The task is to find, among 13 hafnium-doped crystals, one with a gap between filled and empty levels of 0.541 eV within 0.100 eV. Each candidate is calculated in turn with PBE in the unnamed code.

From earlier calculations, the candidates have the distances to the site's neighbours shown in the table.

| candidate | crystal structure | defect | mean distance to neighbours (Å) |
|---|---|---|---|
| Si3Ge2SnN8 | Pm | Hf-doped, cell of 28 atoms | 2.0219 |
| YPtSb | half-Heusler | Hf-doped, cell of 24 atoms | 2.6915 |
| Zr3TiO8 | I-42m | Hf-doped, cell of 48 atoms | 2.0537 |
| ScAl2InO6 | R3 | Hf-doped, cell of 40 atoms | 2.1263 |
| ZrO2 | P2_1/c | Hf-doped, cell of 24 atoms | 2.1646 |
| ZrCdSeC | P3m1 | Hf-doped, cell of 36 atoms | 1.9787 |
| Sc7InN8 | C2/m | Hf-doped, cell of 48 atoms | 2.2245 |
| LuYSe2F2 | R-3m | Hf-doped, cell of 24 atoms | 2.7196 |
| V2MoO8 | – | Hf-doped, sheet, cell of 33 atoms | 2.0333 |
| V2ZnO6 | C2 | Hf-doped, cell of 36 atoms | 1.9427 |
| ZrTiPb2O6 | Pmm2 | Hf-doped, cell of 40 atoms | 2.0576 |
| TaNbAl2O8 | Pnc2 | Hf-doped, cell of 48 atoms | 2.0990 |
| ScAlN2 | P-3m1 | Hf-doped, cell of 48 atoms | 2.1907 |

Earlier results for hafnium-doped crystals show that those with a larger distance to the site's neighbours mostly have a smaller gap between filled and empty levels. This guides the choice of the next candidate.

For Hf-doped ScAl2InO6, the first candidate, the calculation gives 0.000 eV. To bring the value up, Hf-doped V2MoO8 is taken next, since its distance to the site's neighbours is smaller (2.0333 Å). The result is 0.481 eV. The search therefore ends here, after two runs, with the crystal that reaches 0.541 eV.